# Adjusting the biaxial strain in the (001) plane to set the density of CaMgHfGe2 (Cmmm)

Calculations with PBEsol in GPAW 26.7.0 were made to find at which biaxial strain in the (001) plane the density of CaMgHfGe2 (Cmmm) would come to 6.40 g/cm³, with a tolerance of 0.02 g/cm³. Calculations could be performed at -2, -1, 0, +1 and +2 %, and at these settings alone.

The search began at 0 %, where the value came out at 6.35 g/cm³. The current result was too low. As stretching a crystal usually lowers its density, the setting was moved to −2 %, where the value came out at 6.52 g/cm³. The last two runs, joined by a straight line, pointed to about −0.6 %. The next run was therefore made at −1 %, the nearest setting available, and gave 6.43 g/cm³. Neither of the neighbouring settings −1 % and 0 % gave a result within the tolerance, although the target of 6.40 g/cm³ lay between them. Of the two, −1 % was closer, with 6.43 g/cm³. By a straight line between the results, the target corresponded to about −0.6 %.